**Adjusting the density of Zr2HfTaSi4 (Pmmm) by pressure**

At which pressure does Zr2HfTaSi4 (Pmmm) have a density of 7.88 g/cm³, within 0.02 g/cm³? Calculations with PET-MAD-S 1.6 in UPET provide the answer. Runs exist for 0, 1.5, 3 and 4.5 GPa and for no other settings, so the question has to be answered on this grid.

Our first run is at 0 GPa. It gives 7.77 g/cm³.
Our current result is too low. We know from physics that pressure raises the density. This points to 1.5 GPa as the next setting, and the calculation gives 7.88 g/cm³.
This agrees with the target within the tolerance, which concludes the search.